We now ask at which pressure the density of ZrSi2 (Cmcm) reaches 5.01 g/cm³, to within 0.03 g/cm³, and we answer this with calculations using PBE in the unnamed code. We should keep in mind that runs are possible only at -2, -1, 0, 0.9, 2.1, 4.5, 9, 15, 22.5 and 30 GPa.

Our first run is made at 0 GPa and returns 4.86 g/cm³.

So far the result is too low. Physics tells us that pressure raises the density, and following that hint we move to 15 GPa, where the value comes out at 5.36 g/cm³.

A linear estimate from the last two runs places the target near 4.50 GPa. The nearest setting we can use is 4.5 GPa, and there the calculation gives 5.02 g/cm³.

That falls within the tolerance, so no further runs are needed, and the search is complete after three runs.